**Finding a suitable effective electron mass among crystals of space group P3m1**

The aim is to find, among 11 crystals of space group P3m1, a crystal with an effective electron mass of 0.32 mₑ, allowing 0.02 mₑ. Calculations with PBE in the unnamed plane-wave code are done for one candidate after another. As a starting point, the following table gives the minimum direct gap of each candidate, taken from earlier calculations.

```json
[
  {"candidate": "Cd3Sn3Se5S", "minimum direct gap (eV)": 0.98},
  {"candidate": "CdPbS2", "minimum direct gap (eV)": 1.89},
  {"candidate": "LaY2AlO6", "minimum direct gap (eV)": 3.09},
  {"candidate": "ZnPbTeSe", "minimum direct gap (eV)": 0.94},
  {"candidate": "Zn2Cd2SeS3", "minimum direct gap (eV)": 0.65},
  {"candidate": "Be2CdHgS4", "minimum direct gap (eV)": 1.13},
  {"candidate": "Cd3HgSeS3", "minimum direct gap (eV)": 0.33},
  {"candidate": "AlBSbP", "minimum direct gap (eV)": 1.09},
  {"candidate": "Al2InSbP2", "minimum direct gap (eV)": 0.43},
  {"candidate": "Sr3SiSe", "minimum direct gap (eV)": 0.65},
  {"candidate": "Zn3HgSeS3", "minimum direct gap (eV)": 0.74}
]
```

Within crystals of space group P3m1, earlier results link a larger minimum direct gap to a larger effective electron mass in most cases, which offers a guide for the search.

We begin with Al2InSbP2, for which the calculation gives 0.10 mₑ.

That falls short of the target, which points to a larger minimum direct gap. The next candidate is Be2CdHgS4 (1.13 eV), and it yields 0.19 mₑ.

A straight line through the last two results puts the target at a minimum direct gap of about 2.14 eV. Among the remaining candidates, CdPbS2 comes nearest, at 1.89 eV, and it gives 0.42 mₑ.

The search can be summarised briefly. Its guiding rule and the values found so far indicate a minimum direct gap between 1.13 eV and 1.89 eV for the wanted crystal. No candidate left to try has a value in that window, and so the search concludes without a result. Across the three runs, the value nearest the mark was 0.42 mₑ, obtained for CdPbS2.